Which of 11 crystals of space group Pm-3n has a maximum zone-centre phonon frequency without LO shift of 235.1 cm⁻¹, within 3.0 cm⁻¹? We answer this by calculating the maximum zone-centre phonon frequency without LO shift of one candidate after another with PET-OMat-S in UPET. Earlier calculations give the volume per atom for every candidate, as listed in the following table.

```
candidate  volume per atom (Å³)
Ta3Au                      17.9
TiGe3                      17.1
Ta3Ga                      17.6
Nb3Au                      18.0
Nb3Pt                      17.6
In3Au                      24.6
MgNi3O4                     9.8
V3Au                       14.5
V3As                       13.2
Zr3Au                      21.2
Ta3Si                      16.9
```

For crystals of space group Pm-3n, earlier results indicate that the maximum zone-centre phonon frequency without LO shift is mostly lower where the volume per atom is larger. This trend guides the search.

For In3Au, the first candidate, the maximum zone-centre phonon frequency without LO shift comes out as 181.6 cm⁻¹. Being below the target, the result calls for a smaller volume per atom. The next candidate, Nb3Au at 18.0 Å³, gives 234.8 cm⁻¹. This crystal meets the target, and no further candidates are examined.